# Search over biaxial strain in the (100) plane for a chosen mean nearest-neighbour distance of Zr3N2O3 (Cmc2_1)

PBEsol calculations in VASP 6.6.1 are used to find the biaxial strain in the (100) plane at which Zr3N2O3 (Cmc2_1) has a mean nearest-neighbour distance of 2.067 Å, to within 0.001 Å. Only the settings -2, -1, 0, +1 and +2 % are open for runs.

Starting at 0 %, the result is 2.072 Å. Current value: too high. It is known that stretching a crystal usually moves its atoms apart. This points to -2 % as the next setting, and it gives 2.062 Å. On a straight line through the last two runs, the target falls at about -1.0 %. The run at -1 %, closest to that, gives 2.067 Å. This is within the tolerance, so the search ends.